The aim here is to find the biaxial strain in the (001) plane for which Mn2Zn2SbAs (P4mm) has a volume per atom of 15.685 Å³, to within 0.030 Å³. Calculations were carried out with VASP at the PBEsol level. Runs are available at 0, +0.8, +1.6 and +2.4 % and at no other settings.

At 0 %, the calculated value is 15.519 Å³.

The value obtained so far is too low. Since stretching a crystal usually gives it more volume, the next run was made at +0.8 %, which gives 15.692 Å³.

With the target of 15.685 Å³ now matched within the tolerance, the search ends after two runs.

An interpolation of the results places the exact target of 15.685 Å³ at about +0.768 %.